### What pressure gives HfGeO4 (I4_1/a) the wanted mean nearest-neighbour distance

Question: at which pressure does the mean nearest-neighbour distance of HfGeO4 (I4_1/a) reach 1.817 Å, within 0.002 Å? I answer it with r2SCAN calculations in VASP. My calculations are restricted to 0, 5, 10 and 20 GPa, so the answer has to come from those runs.

First run at 0 GPa: 1.833 Å. Pressure usually brings the atoms closer together. With the current value too high, that points me to 10 GPa, and the run there gives 1.817 Å. Close enough to 1.817 Å. I stop the search after two runs.